Target: a defect formation energy of 1.124 eV, tolerance 0.100 eV, among 13 oxygen vacancies in crystals that contain oxygen. The calculations use PBEsol in GPAW 26.7.0 and treat one candidate at a time.

The outward shift of the neighbours of each candidate is known from earlier calculations and appears below.

| candidate | crystal structure | defect | mean outward shift of neighbours (Å) |
|---|---|---|---|
| NaCuO | I4/mmm | O vacancy, cell of 35 atoms | -0.1 |
| SiO2 | P3_221 | O vacancy, cell of 26 atoms | -0.3 |
| AlCuO2 | P6_3/mmc | O vacancy, cell of 31 atoms | -0.1 |
| Mg2SiGeO6 | R3 | O vacancy (site 2 of 2), cell of 39 atoms | 0.0 |
| SiGeO4 | Cmmm | O vacancy (next to 2 Ge and 1 Si), cell of 23 atoms | -0.1 |
| Si3SnO8 | Cmmm | O vacancy (next to 1 O, 2 Si and 1 Sn), cell of 23 atoms | -0.2 |
| Zr2SiGeO8 | P-4m2 | O vacancy (next to 1 Ge and 1 Zr), cell of 23 atoms | -0.3 |
| GeSn3O8 | Immm | O vacancy (site 1 of 3), cell of 23 atoms | -0.2 |
| Mg3ZnSiGeO8 | P3m1 | O vacancy (site 3 of 4), cell of 27 atoms | -0.1 |
| SrWO4 | I4_1/a | O vacancy, cell of 23 atoms | 0.0 |
| Hf4Ti2SiGeO16 | P-4m2 | O vacancy (site 2 of 4), cell of 23 atoms | -0.1 |
| ZrTiO4 | Pmc2_1 | O vacancy (next to 2 Zr), cell of 23 atoms | -0.1 |
| La2O3 | P-3m1 | O vacancy (6-fold site), cell of 29 atoms | 0.1 |

In oxygen vacancies in crystals that contain oxygen, a larger outward shift of the neighbours usually comes with a higher defect formation energy, according to earlier results. The search relies on this.

The candidate the O vacancy in NaCuO goes first and gives 3.962 eV. The value is too high. Next comes the O vacancy in SiO2, with a smaller outward shift of the neighbours of -0.3 Å, and it gives 1.092 eV. The result for the O vacancy in SiO2 comes out at 1.092 eV, close enough to 1.124 eV, and ends the search.